**A screen of films that contain nitrogen for a chosen minimum direct gap**

Among 11 films that contain nitrogen, we look for a minimum direct gap of 2.9 eV. A deviation of up to 0.1 eV is accepted. Candidates are calculated one by one with r2SCAN+rVV10, using the unnamed code.

Here is the mean nearest-neighbour distance for each candidate, taken from earlier calculations.

| candidate | crystal structure | film | mean nearest-neighbour distance (Å) |
|---|---|---|---|
| SiGeN2O(010) | Cm | 6.0 Å | 1.67 |
| Al4As3N(10-10) | – | 14 Å, N at the surface | 2.25 |
| Al2PN(11-20) | P3m1 | 10.5 Å | 1.97 |
| Y2ScGaN4(11-20) | R3m | 4.9 Å | 2.10 |
| ZrZnN2(11-20) | P3m1 | 4.9 Å | 1.93 |
| YScInN3(110) | I4mm | 7.0 Å | 2.25 |
| YSc2In2N5(010) | Imm2 | 9.2 Å | 2.26 |
| MgCN2(11-20) | P6_3/mmc | 6.5 Å | 1.44 |
| Al3GaP2N2(11-20) | P3m1 | 7.0 Å | 2.01 |
| ScAlN2(010) | Pna2_1 | 6.8 Å | 1.88 |
| AlN(110) | zinc blende | 9.3 Å | 1.84 |

Among films that contain nitrogen, earlier results link mean nearest-neighbour distance and minimum direct gap: those with a larger mean nearest-neighbour distance mostly have a smaller minimum direct gap. This helps us pick. For YSc2In2N5(010), the first candidate, the minimum direct gap is 1.4 eV. This is too low. So the next crystal should have a smaller mean nearest-neighbour distance. We take ScAlN2(010), with mean nearest-neighbour distance 1.88 Å. It gives 2.9 eV. This is the crystal we wanted. It took two runs.